We look for the biaxial strain in the (0001) plane at which SiSnC2 (P3m1) has a volume per atom of 12.8 Å³, within 0.1 Å³, using PBE calculations in GPAW. Calculations are available only at the following settings: -2.4, -1.2, 0, +1.2 and +2.4 %.

Starting at 0 %, the run gives 13.4 Å³. The value so far is too high. Since stretching a crystal usually gives it more volume, the next run moves to −2.4 %, which gives 12.8 Å³. The search is complete, since the result now meets the target of 12.8 Å³ within the tolerance. It used two runs.